We look for the biaxial strain in the (001) plane that brings the strain normal to the plane of Ta2VSi6 (C222) to 1.279 %, allowing a deviation of 0.100 %. The runs are PBE calculations carried out in GPAW 26.7.0. Here the available settings are -3, -1.5, +1.5 and +3 %, and results exist for no others.

Starting at -1.5 %, the result is 0.567 %.

The result up to now is too low. It is known that a crystal that is stretched in a plane usually gets thinner across it, so the setting should be changed in that sense, and we therefore try -3 %, obtaining 1.254 %. That is close enough to the target, and the search is complete after two runs.